Using HSE06@PBE in GPAW, I look for the shear strain between [110] and [001] at which CdTe (zinc blende) reaches a band gap of 1.37 eV, within 0.01 eV. Before these calculations, all structures were relaxed with PBEsol. Runs are available at 0, +1.5, +3 and +4.5 % and at no other settings.

The first run, at 0 %, gives 1.46 eV. My first run used the setting at one end of the range, and its result came out too high. That leaves only settings on one side, so I ran +1.5 % next, which gives 1.42 eV. A straight line through the last two runs reaches the target at about +3.4 %. The nearest available setting is +3 %, which gives 1.37 eV. That is within the tolerance, so the search ends here.